### Matching a target minimum direct gap within a set of crystals that contain gallium

Out of 10 crystals that contain gallium, which one has a minimum direct gap of 1.742 eV, to within 0.100 eV? I calculated the candidates one by one with PBEsol in the unnamed plane-wave code.

The formation energy values below come from earlier calculations, one for each candidate.

\begin{tabular}{lr}
\hline
candidate & formation energy (eV/atom) \\
\hline
Al5Ga2Sb2As5 (R3m) & -0.3170 \\
Ga3InO6 (Cm) & -1.7714 \\
Ga2AsP (Pmn2\_1) & -0.3580 \\
NbGa2SbO8 (Cm) & -1.9647 \\
AlGaInAs3 (P3m1) & -0.2920 \\
Al3GaO6 (R-3) & -2.7237 \\
Al5Ga3As4P4 (Cm) & -0.2296 \\
GaAlP2 (Pmn2\_1) & -0.4861 \\
Li2GaInO4 (C2/m) & -1.8869 \\
AlGaIn2N4 (I-4) & -0.4844 \\
\hline
\end{tabular}

Among crystals that contain gallium, the earlier results show a trend: a higher formation energy mostly comes with a smaller minimum direct gap. This tells us where to look.

Starting with GaAlP2, the calculated minimum direct gap is 1.431 eV.

This is too low. Going to a lower formation energy leads to Ga3InO6, at -1.7714 eV/atom, which gives 1.804 eV.

That is within tolerance, so this crystal is the answer to the search.